### Target volume per atom of SiPbO3 (cubic perovskite): search over biaxial strain in the (001) plane

The biaxial strain in the (001) plane at which the volume per atom of SiPbO3 (cubic perovskite) comes to 9.829 Å³, within 0.020 Å³, is sought. Calculations were performed with PBEsol in the unnamed code. No settings other than -4.5, -3, -1.5 and 0 % were considered in the calculations.

First, a run at 0 % is performed, giving 10.174 Å³. The next run used -3 %, which gave 9.941 Å³. This setting was chosen on the side indicated by physics, since stretching a crystal usually gives it more volume and the preceding value was too high.

A linear estimate through the last two results gives about -4.4 %. The closest available setting, -4.5 %, is used next and yields 9.838 Å³. The search ends at -4.5 %, where 9.838 Å³ meets the target. Three runs were needed.